For ZrNbN2 (P4/mmm), the shear strain between [110] and [001] is changed until the Fermi velocity comes to 8.350 ×10⁵ m/s, within 0.006 ×10⁵ m/s. Method: revTPSS. Program: VASP. Runs are available only at 0, +1.12, +2.25 and +3.38 %.

Run 1 at 0 % gives 8.369 ×10⁵ m/s. The first run sat at an extreme setting and came out too high. That leaves settings on one side only. +1.12 % is next. It gives 8.348 ×10⁵ m/s. This is within the tolerance. The search ends. Interpolating between the runs gives about +1.01 % for exactly 8.350 ×10⁵ m/s.